This entry searches 8 crystals of two elements for a refractive index of 1.9. A deviation of 0.1 is accepted. Each candidate is calculated in turn with r2SCAN+D4 in the unnamed plane-wave code. Each candidate has a minimum direct gap from earlier calculations. These values are collected in the table.

| candidate | structure | minimum direct gap (eV) |
|---|---|---|
| GaS | Pnnm | 2.516 |
| KCl | rock salt | 5.867 |
| RbCl | rock salt | 5.588 |
| AcCl3 | P6_3/m | 5.637 |
| AlAs | zinc blende | 2.714 |
| AcI3 | P6_3/m | 3.312 |
| AcBr3 | P6_3/m | 4.603 |
| SiS2 | C222_1 | 3.097 |

This search draws on earlier results for crystals of two elements. In those, the refractive index was mostly lower when the minimum direct gap was larger. The next candidate is chosen accordingly. The search starts with AcI3. The result is 2.1. This is above the target. The next candidate should have a larger minimum direct gap. The choice is AcBr3 (4.603 eV), which gives 1.9. The calculation for AcBr3 gives 1.9. That meets the target of 1.9. The search took two runs.